**Choosing the pressure for B2AsN (P-4m2) to reach a set mean nearest-neighbour distance**

The question here is at which pressure the mean nearest-neighbour distance of B2AsN (P-4m2) reaches 1.783 Å, within 0.001 Å. We answer it with GFN1-xTB calculations in tblite 0.8.0. The available settings for this search are 0, 2, 4 and 8 GPa, so the answer has to be taken from these alone.

At 0 GPa, the starting point, the result is 1.789 Å. With the value too high, the choice of the next setting follows from the fact that pressure usually brings the atoms closer together. Accordingly, 4 GPa is tried next, and it yields 1.778 Å.

A straight line through the last two runs reaches the target at about 2.2 GPa. The nearest available setting is 2 GPa, which gives 1.783 Å. The search is therefore complete after three runs.